### Matching a wanted band gap among crystals that contain silicon

The task is to find, among 17 crystals that contain silicon, a crystal whose band gap is 5.802 eV to within 0.200 eV. Each candidate is calculated in turn with LDA, using ABINIT. The structures entering these calculations come from an earlier relaxation with r2SCAN.

For each candidate we already know the mean atomic mass, as listed below.

| candidate | mean atomic mass (u) |
|---|---|
| SiSn (P3m1) | 73 |
| SiGeSn2O8 (R3m) | 39 |
| NbWSi2 (R-3m) | 83 |
| SnSiO4 (P321) | 35 |
| Si7Ge (Cm) | 34 |
| Mg4SiSnO8 (F-43m) | 27 |
| TaSiC2 (P-4m2) | 58 |
| HfSiO4 (P321) | 45 |
| SiO2 (Cc) | 20 |
| SiSn (zinc blende) | 73 |
| TiSiC2 (P3m1) | 25 |
| W2MoSi6 (I4/mmm) | 70 |
| SiGe2SnO8 (P-1) | 35 |
| MgSiAsP (I2_12_12_1) | 40 |
| SiCO4 (P321) | 17 |
| SiO2 (rutile) | 20 |
| CdSiAsP (I2_12_12_1) | 62 |

For crystals that contain silicon, earlier results suggest that a higher mean atomic mass mostly goes with a smaller band gap. This trend helps us decide which candidate to try next. The first candidate is SiSn (zinc blende), and the calculation gives 0.379 eV. Because the value is below the target, we look for a lower mean atomic mass and take SiCO4 (17 u). Its result is 5.749 eV. That makes this crystal the one sought, and no further candidates need to be checked.